The aim is to identify, among 13 crystals of four elements, one with a shear modulus of 109.11 GPa (within 5.00 GPa), calculating candidates one after another with PET-OMAD-S in UPET.

Each candidate's mean nearest-neighbour distance has been obtained in earlier calculations. The values are summarised in the following table.

| candidate | mean nearest-neighbour distance (Å) |
|---|---|
| Ti5V2C2N5 (R3m) | 2.0818 |
| Li2NbVO6 (R-3) | 1.9016 |
| La2ZnAgSb4 (P-4m2) | 3.0135 |
| Y4Sb2AsP (P2/m) | 2.8971 |
| MgCdSeS (Cm) | 2.5084 |
| Cd3HgTeSe3 (P3m1) | 2.6621 |
| Al8Bi2SbAs5 (I-42m) | 2.5208 |
| GaTlTeSe (Fmmm) | 2.7093 |
| Hf2TiMoN4 (R3m) | 2.1683 |
| ZrHf2Ti2N5 (C2/m) | 2.1654 |
| LiCu4As2P (P4/mmm) | 2.3588 |
| NaLiZn3Te4 (P-43m) | 2.6825 |
| Sr3VPO8 (R3m) | 1.8200 |

Since, for crystals of four elements, a larger mean nearest-neighbour distance has mostly been found together with a lower shear modulus, this trend served as a guide for the choice.

For NaLiZn3Te4, the first candidate, the result is 9.37 GPa. Since the value falls short, a candidate with a smaller mean nearest-neighbour distance comes next. That is Ti5V2C2N5 (2.0818 Å), which gives 167.11 GPa. A straight line through the last two results puts the target at a mean nearest-neighbour distance of about 2.3027 Å. Of the remaining candidates, LiCu4As2P comes nearest (2.3588 Å) and gives 14.05 GPa. Next, Hf2TiMoN4 is chosen, since its mean nearest-neighbour distance of 2.1683 Å lies nearest to 2.1868 Å, where a straight line through the last two results meets the target. It gives 111.02 GPa. Because this result lies within the tolerance, this crystal is the one sought, identified after four runs.